## Finding the right shear strain between [100] and [001] for a chosen band gap in Li2CdSiTe4 (I-4)

Calculations with HSE06, run in the unnamed plane-wave code, are used here to find the shear strain between [100] and [001] that brings the band gap of Li2CdSiTe4 (I-4) to 2.404 eV within 0.010 eV. The atoms sit where a prior relaxation with PBE placed them. Runs are possible at 0, +2.25, +4.5 and +6.75 %, and at no other settings.

Starting at +2.25 %, the calculation gives 2.366 eV. The value is below the target. With a single point the direction is unclear, so the next run is at +4.5 %, giving 2.288 eV. That move led away from the target. Turning around, a run at 0 % yields 2.409 eV. Done: 0 % gives 2.409 eV, which meets the target after three runs. Strictly, interpolation between the runs suggests 2.404 eV is hit at about +0.26 %.